At which thickness of a film with (100) faces does the electron affinity of SnO2 (rutile) reach 6.334 eV, within 0.020 eV? We answer this with calculations using PBE in CP2K. The structures used here are not relaxed with the same method. They were relaxed earlier with r2SCAN. For this question, the set of allowed settings is fixed: 4.8, 7.3, 9.7 and 12.1 Å.

We start at 12.1 Å. The result is 6.712 eV.

The result of the first run, made at the edge of the range of settings, was above the target. This leaves settings on one side only. Of these, 7.3 Å is run next, with the result 6.494 eV.

The target is not yet reached, but the direction is correct. The next setting is 4.8 Å, which gives 6.334 eV.

The result meets the target of 6.334 eV within the tolerance. The search stops here.